Given 15 crystals of two elements, we look for one whose longitudinal speed of sound equals 2.74 km/s within 0.10 km/s, calculating candidates one by one with PET-OMat-S in UPET.

The table lists the mean nearest-neighbour distance of every candidate, taken from earlier calculations.

```
candidate    structure  mean nearest-neighbour distance (Å)
LiPb         CsCl type                               3.0888
TaW4              Fmmm                               2.7521
HfZn3            Fm-3m                               2.7671
Ge3C              C2/m                               1.9485
SiC4              R-3m                               1.6102
SiO2            P3_221                               1.6262
NiPd3       Cu3Au type                               2.7230
Mn3Al            Fm-3m                               2.4939
Nb5S4             I4/m                               2.5390
GaAs       zinc blende                               2.4922
MnSe          wurtzite                               2.5699
NaBr         rock salt                               3.0184
Ni2Mo3            C2/m                               2.5505
CsF          rock salt                               3.0590
Pt2B              Pnnm                               2.1634
```

Among crystals of two elements, a larger mean nearest-neighbour distance mostly goes with a lower longitudinal speed of sound, according to earlier results. The search uses this rule. For SiO2, the first candidate, the calculation gives 6.25 km/s. This result is too high. A crystal with a larger mean nearest-neighbour distance is tried next. That is GaAs, with a mean nearest-neighbour distance of 2.4922 Å. It gives 4.67 km/s. The result exceeds the target. We therefore choose HfZn3, whose mean nearest-neighbour distance is larger (2.7671 Å), and obtain 3.58 km/s. A straight line through the last two results puts the target at a mean nearest-neighbour distance of about 2.9789 Å. Of the remaining candidates, NaBr comes nearest (3.0184 Å). It gives 3.42 km/s. The value exceeds the target, so the choice moves to a larger mean nearest-neighbour distance. LiPb (3.0888 Å) gives 2.73 km/s. The condition is satisfied, and the search is complete after five runs.